The question here is which of 16 crystals that contain boron has a formation energy of -3.0406 eV/atom, to within 0.0400 eV/atom. I calculated the formation energy of the candidates one after another with LDA, using CP2K 2026.2.

From earlier calculations, I compiled the volume per atom of all candidates, as listed below.

```
candidate            volume per atom (Å³)
AlBSbAs (Pmm2)                     20.030
AlGa2B3P3N3 (P-62m)                14.452
Ga5BSb5As (Pmm2)                   25.010
InBSb2 (P-4m2)                     24.825
Al2GaB3As6 (P3m1)                  17.567
YB6 (Pm-3m)                         9.392
In2BSb3 (I-4m2)                    27.739
AlB2P3 (Fmm2)                      18.166
GaB5P3N3 (Amm2)                    12.563
AlBAs2 (C2/m)                      17.564
Ga3BAs4 (P3m1)                     19.915
B5SbAs2P2 (Imm2)                   13.215
MgZrB2O6 (R-3)                      9.670
Al3B3SbN5 (Amm2)                   12.124
MgInB2C2 (Pmm2)                    11.479
In2BP3 (P3m1)                      20.227
```

Within crystals that contain boron, earlier calculations show that the formation energy mostly rises together with the volume per atom, such that a larger volume per atom means a higher formation energy. The search followed this trend.

The search opened with AlBAs2, which yielded 0.0006 eV/atom. That is too high. Moving to a smaller volume per atom, I calculated MgZrB2O6, whose volume per atom is 9.670 Å³, and found -3.0681 eV/atom. This matches the target of -3.0406 eV/atom within the tolerance, so the search ended here after two runs.